Runs with PBE in GPAW are used to find the biaxial strain in the (010) plane at which Si2N2O (Cmc2_1) reaches a density of 2.712 g/cm³. A deviation of up to 0.008 g/cm³ is accepted. Calculations are available only at -3.6, -2.4, -1.2 and 0 %.

The starting point is −3.6 %. There the value is 2.872 g/cm³. A result that is too high calls for a change of setting. The change is chosen because stretching a crystal usually lowers its density. −2.4 % is taken next. It yields 2.815 g/cm³. The last two runs define a straight line. It meets the target at about −0.2 %. The next run is at 0 %, the nearest available setting, and gives 2.709 g/cm³. The target of 2.712 g/cm³ is reached within the tolerance. The search ends after three runs.